Which of 13 crystals of space group F-43m has a Fermi velocity of 4.440 ×10⁵ m/s, within 0.400 ×10⁵ m/s? We calculate the Fermi velocity with PBE in GPAW, one candidate at a time. The crystal structures used here come from an earlier relaxation with PBEsol.

The following table lists the mean atomic mass of each candidate, which is known beforehand.

```
candidate  mean atomic mass (u)
Fe2NiSi                   49.62
Li2AlAg                   37.18
LiTlCuAu                 117.96
CoCuAgSn                  87.26
Ag2AuSn                  132.85
TiAlAgPd                  72.28
TiInAgPd                  94.24
InAgAu2                  154.16
BeFeCoSi                  37.97
LuAlNiRe                 111.71
TiAgPdSi                  72.56
TiGaAgPd                  82.97
LuZnInNi                 103.47
```

Among crystals of space group F-43m, a higher mean atomic mass mostly goes with a higher Fermi velocity, as earlier results show. The search uses this relation to choose its candidates. For BeFeCoSi, our first candidate, the calculation yields 3.974 ×10⁵ m/s. We are below the target and move to Fe2NiSi, whose mean atomic mass of 49.62 u is higher. This gives 2.847 ×10⁵ m/s. Against the rule of thumb, the result for Fe2NiSi moves away from the target. The mean atomic mass is thus only part of the picture, and we go on. Since the result falls short of the target, the next candidate has a higher mean atomic mass. We take TiAgPdSi (72.56 u) and find 2.585 ×10⁵ m/s. The result for TiAgPdSi moves away from the target, against the rule of thumb, so the mean atomic mass is not all that counts. We continue the search. Since the result falls short of the target, the next candidate has a higher mean atomic mass. We take CoCuAgSn (87.26 u) and find 4.564 ×10⁵ m/s. This crystal matches the target 4.440 ×10⁵ m/s and ends the search after four runs.